**Locating the strain along [11-20] under uniaxial stress at which MgZnCd2S4 (P3m1) reached the desired volume per atom**

Calculations with PBEsol in Quantum ESPRESSO 7.5 were made to find at which strain along [11-20] under uniaxial stress the volume per atom of MgZnCd2S4 (P3m1) would come to 22.69 Å³, with a tolerance of 0.02 Å³. No settings other than -3.6, -2.4, -1.2 and 0 % could be used for the runs.

The search began at 0 %, where the value came out at 22.78 Å³.

The current result was too high. As stretching a crystal usually gives it more volume, the setting was moved to -1.2 %, where the value came out at 22.68 Å³.

With 22.68 Å³ at -1.2 %, the target was met, and no further runs were needed. The search had taken two runs.

An interpolation between the runs placed a value of exactly 22.69 Å³ at about -1.08 %.